### Identifying a candidate with the required electron affinity among films with (11-20) faces

Which of 14 films with (11-20) faces has an electron affinity of 2.98 eV, within 0.09 eV? To answer this, candidates are calculated one after another using PBE in CP2K 2026.2. The crystal structures were relaxed beforehand with r2SCAN, a different method from the one used for the values here.

Earlier calculations give the following values of band gap for the candidates.

| candidate | crystal structure | film | band gap (eV) |
|---|---|---|---|
| CdPbSeS(11-20) | P3m1 | 8.1 Å | 1.5 |
| Al2O3(11-20) | R3m | 9.1 Å | 3.4 |
| AlGaIn3Sb5(11-20) | R3m | 6.8 Å | 0.2 |
| AlGa2InSb4(11-20) | R3m | 4.4 Å | 1.2 |
| LaYO3(11-20) | P-3m1 | 7.5 Å | 2.8 |
| Al3SbAs2(11-20) | P3m1 | 8.3 Å | 1.0 |
| Y2ScAlO6(11-20) | P-6m2 | 3.5 Å | 3.6 |
| MgSiN2(11-20) | R-3m | 7.1 Å | 1.4 |
| Hg5Te2S3(11-20) | R3m | 6.6 Å | 1.2 |
| SiGe(11-20) | P-6m2 | 11.7 Å, H-capped | 1.1 |
| Si2GeSn(11-20) | P3m1 | 8.2 Å, H-capped | 1.5 |
| Rb2PdC2(11-20) | P-3m1 | 8.0 Å | 0.7 |
| Si3Ge2Sn(11-20) | P3m1 | 4.0 Å, H-capped | 2.1 |
| Ge2SnTe2Se(11-20) | P3m1 | 8.4 Å | 0.8 |

Among films with (11-20) faces, a larger band gap has mostly gone with a smaller electron affinity in earlier results. This trend is used to choose which candidate to try.

Hg5Te2S3(11-20) is taken first, and its electron affinity is 4.19 eV. With the value above the target, a candidate with a larger band gap is needed, and LaYO3(11-20) (2.8 eV) gives 1.27 eV. Drawing a straight line through the two latest results gives a band gap of about 1.9 eV. Si3Ge2Sn(11-20), with 2.1 eV, is the nearest of those remaining and gives 2.94 eV. This is the crystal that was sought, and the search ends here.